Among 10 crystals of space group Imm2 that contain phosphorus, the search looks for one whose minimum optical phonon frequency comes to 126.02 cm⁻¹, give or take 4.00 cm⁻¹, calculating candidates one by one with PET-OMat-S in UPET 0.3.1.

The table below gathers the volume per atom of each candidate, taken from earlier calculations.

| candidate | volume per atom (Å³) |
|---|---|
| In5AsP3N | 24.565 |
| Al7As6P | 23.139 |
| Al5AsP3N | 18.728 |
| Ga5AsP3N | 19.281 |
| Al5As4P | 22.976 |
| GaIn4Bi2P3 | 30.224 |
| Al3AsPN | 17.446 |
| ZrMoP2 | 16.408 |
| TaNbMo2P4 | 15.236 |
| Ta2AsP | 16.738 |

For crystals of space group Imm2 that contain phosphorus, previous calculations show that those with a larger volume per atom usually have a lower minimum optical phonon frequency, and the search makes use of this trend. To start with, Al5AsP3N is calculated and gives 81.82 cm⁻¹. Since the value is below the target, the search moves to a crystal with a smaller volume per atom, namely TaNbMo2P4 (15.236 Å³), which gives 155.87 cm⁻¹. Drawing a straight line through the two latest results suggests a volume per atom of roughly 16.644 Å³. The nearest remaining candidate is Ta2AsP, at 16.738 Å³, which yields 127.70 cm⁻¹. This is within the tolerance of the target value, so this crystal is the answer.